The volume per atom of AlGa2BN4 (P-42m) should come to 9.853 Å³ (tolerance 0.010 Å³). The biaxial strain in the (001) plane is varied, and each setting is calculated with PET-OMat-S+D3(BJ) in UPET 0.3.1. The available settings are 0, +0.75, +1.5 and +2.25 %, and no others can be run.

The first setting tried is 0 %, which gives 9.638 Å³.

Current value too low. As stretching a crystal usually gives it more volume, +0.75 % is the setting to try now. It gives 9.712 Å³.

On a linear estimate the target lies at about +2.18 %. The closest setting that can be run is +2.25 %: 9.850 Å³.

Done after three runs. The setting +2.25 % gives 9.850 Å³.